Using r2SCAN in VASP 6.6.1, calculate the mean nearest-neighbour distance of 11 crystals of space group Fmmm one by one until one comes to 2.48 Å within 0.03 Å. Each candidate's mean atomic mass, known beforehand, is listed below.

\begin{tabular}{lr}
\hline
candidate & mean atomic mass (u) \\
\hline
Cs2Pb2Br3Cl3 & 102.63 \\
NbW2 & 153.53 \\
W3Mo2Si10 & 68.28 \\
LaTaN2O & 72.77 \\
SnSiO4 & 35.13 \\
GeSn & 95.67 \\
NbW6 & 170.85 \\
Al2TeS & 53.41 \\
Ta2Ag & 156.59 \\
Pt6Si2Ge & 144.36 \\
Cs2Pd3Se4 & 100.11 \\
\hline
\end{tabular}

Within crystals of space group Fmmm, earlier results suggest that a higher mean atomic mass mostly means a larger mean nearest-neighbour distance. Candidates picked with that in mind. Run 1: SnSiO4, with a mean nearest-neighbour distance of 1.71 Å. That is below the target. Moved to a higher mean atomic mass with Pt6Si2Ge, at 144.36 u. Result: 2.48 Å. Match found: this is the crystal that was looked for. Search closed.